### Screening crystals that contain indium for a wanted effective electron mass

Among 12 crystals that contain indium, we search for one with an effective electron mass of 0.04 mₑ within 0.01 mₑ, calculating each candidate separately with mBJ in VASP. Before these calculations, the structures were relaxed with a different method, PBEsol. Earlier calculations give the following values of minimum direct gap for the candidates.

```json
[
  {"candidate": "LiInS2", "structure": "P3m1", "minimum direct gap (eV)": 1.9},
  {"candidate": "ScAl2InN4", "structure": "P3m1", "minimum direct gap (eV)": 2.5},
  {"candidate": "In4SbAs2P", "structure": "Pmm2", "minimum direct gap (eV)": 0.4},
  {"candidate": "ScIn3O6", "structure": "R3", "minimum direct gap (eV)": 4.1},
  {"candidate": "AlGaIn2O6", "structure": "Imm2", "minimum direct gap (eV)": 4.5},
  {"candidate": "MgZnIn4O8", "structure": "F-43m", "minimum direct gap (eV)": 3.7},
  {"candidate": "AlGaInSb3", "structure": "P3m1", "minimum direct gap (eV)": 0.5},
  {"candidate": "Ga2InSb3", "structure": "R3", "minimum direct gap (eV)": 0.3},
  {"candidate": "Mg2Ga3InO8", "structure": "R-3m", "minimum direct gap (eV)": 4.8},
  {"candidate": "AlGaInP3", "structure": "P3m1", "minimum direct gap (eV)": 2.0},
  {"candidate": "AlGa3In2Sb6", "structure": "Cm", "minimum direct gap (eV)": 0.6},
  {"candidate": "GaIn2AsP2", "structure": "Imm2", "minimum direct gap (eV)": 1.6}
]
```

The next candidate was chosen using a trend from earlier results for crystals that contain indium: a larger minimum direct gap mostly goes with a larger effective electron mass.

We start with AlGaInP3, which gives an effective electron mass of 0.20 mₑ. Since the value is too high, the next candidate is Ga2InSb3, with a smaller minimum direct gap of 0.3 eV. Its result is 0.04 mₑ. This is within the tolerance, and the search ended after two runs with this crystal.